At which biaxial strain in the (0001) plane the mean nearest-neighbour distance of HfTiNbN3 (P3m1) comes to 2.164 Å, within 0.001 Å, is settled here by calculations with PET-MAD-S 1.6 in UPET. Within this work, runs are possible at -2.4, -1.6, -0.8 and 0 % and at no other settings.

At 0 %, the first run yields 2.173 Å.

It is known that stretching a crystal usually moves its atoms apart. With the present value too high, the next run therefore uses −1.6 %, which yields 2.164 Å.

This is within the tolerance, so the search ends here.